Target: a mean nearest-neighbour distance of 1.917 Å for VMnO3 (R-3), within 0.001 Å. To get there, the pressure is changed and each run is calculated in VASP with PBE. Runs can be done only at 0, 1.5, 3 and 6 GPa.

The first setting tried is 6 GPa, which gives 1.910 Å.

So far the value is too low. Known from physics: pressure usually brings the atoms closer together. Next run uses 1.5 GPa and gives 1.917 Å.

Close enough to 1.917 Å. Stopped after two runs.